### Net spin moment per atom among crystals of space group Pm that contain boron

Target: a net spin moment per atom of 0.56 μB, within 0.02 μB. Candidates: 10 crystals of space group Pm that contain boron. Method: PBE in VASP 6.6.1, one calculation at a time.

Earlier calculations give the mean nearest-neighbour distance of each candidate:

```
candidate  mean nearest-neighbour distance (Å)
Fe2CoNiB4                                 1.96
Fe3NiB4                                   1.96
FeCo2NiB4                                 1.96
TiFe3B4                                   1.98
Fe3CoB4                                   1.96
NdFe3B4                                   1.99
MnFe2CoB4                                 1.97
MnCoNi2B4                                 1.96
Fe3OsB4                                   1.98
Fe2NiOsB4                                 1.98
```

Earlier data on crystals of space group Pm that contain boron help here. Those with a larger mean nearest-neighbour distance tend to have a larger net spin moment per atom. So the mean nearest-neighbour distance points to the next candidate.

The search begins with TiFe3B4, whose net spin moment per atom is 0.62 μB.

Since the result is too high, the next candidate has a smaller mean nearest-neighbour distance. This is MnFe2CoB4, with 1.97 Å. Its result: 0.55 μB.

The result is within the tolerance. The search ends with this crystal.